## Tuning the in-plane stress of HfAlGaMoO8 (Cm) by biaxial strain in the (010) plane

Using vdW-DF-C09 in SIESTA, we looked for the biaxial strain in the (010) plane at which the in-plane stress of HfAlGaMoO8 (Cm) comes to -7.99 GPa, allowing a deviation of 0.80 GPa. Calculations are available only at -2.4, -1.2, +1.2 and +2.4 %, so the answer is limited to these settings.

At +1.2 %, the starting point, the result is 3.70 GPa. It is known that more stretching needs more tensile stress. As the value so far is too high, the search turned to -1.2 %, where the result was -4.09 GPa. By a linear estimate from the last two results the target lies near -2.4 %, so the next run was at -2.4 %, the closest available, giving -8.55 GPa. This lies within the tolerance around the target of -7.99 GPa, so the search ends after three runs.